Which biaxial strain in the (001) plane brings the mean nearest-neighbour distance of TiTaAl8Co2 (Imm2) to 2.622 Å, within 0.002 Å, was established by successive PET-OMat-S calculations with UPET 0.3.1. Calculations are available only at 0, +1, +2 and +3 %, so the search is confined to these settings.

A first run at 0 % produces 2.587 Å. Because stretching a crystal usually moves its atoms apart, a result that is too low points to the side of the range where +2 % lies, and the run at that setting gave 2.623 Å.

That result falls within the tolerance, which brought the search to an end. The runs suggest, on interpolation, that exactly 2.622 Å is reached at about +1.94 %.